**Searching among crystals of space group Cm for a target shear modulus**

To find the crystal among 14 crystals of space group Cm whose shear modulus is 8.81 GPa, within 2.00 GPa, the candidates were calculated one by one with UPET 0.3.1 at the PET-OMat-S+D3(BJ) level.

From earlier calculations, the volume per atom is available for every candidate, as shown in the following table.

```
candidate    volume per atom (Å³)
MnCdS2                      23.08
Ga5As4P                     22.36
Ta2Br5Cl3                   27.38
AlGa5Sb6                    28.85
W5Se4S6                     18.55
AlGa3In2N6                  12.63
In2AsP                      27.02
In3Sb3Te8Se                 30.00
CsKSe3                      33.74
Cd4HgTe2Se3                 31.14
WMoO4                       11.64
Al2Ga5InSb8                 29.67
ZnHg3Se4                    27.67
K2Na2H4Se3S                 21.39
```

The choice of candidates was guided by earlier results for crystals of space group Cm, which show that those with a larger volume per atom mostly have a lower shear modulus.

The first candidate is Cd4HgTe2Se3, whose shear modulus comes out as 12.47 GPa. This is too high, so the next candidate should have a larger volume per atom: CsKSe3, with a volume per atom of 33.74 Å³, which gives 7.43 GPa. This is close enough to the target of 8.81 GPa, so this crystal is the one that was sought, found after two runs.